The pressure at which AlGaInP3 (Cm) reaches a given band gap

Target: a band gap of 1.33 eV for AlGaInP3 (Cm), within 0.01 eV. Variable: pressure. Method: PBEsol+D3(BJ) in SIESTA. The calculations can be done at 0, 1, 2 and 4 GPa and at no other setting.

Start at 2 GPa. Result: 1.38 eV. The result exceeds the target. To find the direction, a second run is made at 0 GPa. Result: 1.42 eV. A straight line through the last two runs reaches the target at about 4.5 GPa. The nearest available setting is 4 GPa. It gives 1.33 eV. This lies within the tolerance. The search ends.